We want to find the pressure at which Zr3HfO8 (Amm2) has a volume per atom of 10.498 Å³, to within 0.040 Å³, using PET-MAD-S 1.6 calculations in UPET 0.3.1. Calculations are available only at the following settings: 0, 5, 10 and 15 GPa.

The first run, at 0 GPa, gives 11.256 Å³.

With the result too high, we can rely on a simple physical fact: pressure lowers the volume per atom. The setting that this suggests next is 10 GPa, and it gives 10.704 Å³.

Following a straight line through the previous two results leads to about 13.7 GPa, so the next run is at 15 GPa. It gives 10.474 Å³.

With that, the target is met within the tolerance, and the search ends.

For reference, all of the runs discussed so far are collected in the following table in the order in which they were made.

| pressure (GPa) | volume per atom (Å³) |
|---|---|
| 0 | 11.256 |
| 10 | 10.704 |
| 15 | 10.474 |